## CaTi2PbO6 (P4/mmm): pressure needed for a given mean nearest-neighbour distance

CaTi2PbO6 (P4/mmm), mean nearest-neighbour distance. Want 2.100 Å, within 0.001 Å. Will scan pressure. SevenNet-0 calculations in SevenNet. We can compute at 0, 1.5, 3 and 4.5 GPa and at no other settings.

First calculation at 0 GPa gives 2.111 Å.

The result is too high. From physics, pressure usually brings the atoms closer together. So the search goes to 3 GPa. It gives 2.100 Å. The result is within the tolerance. The search is finished after two runs.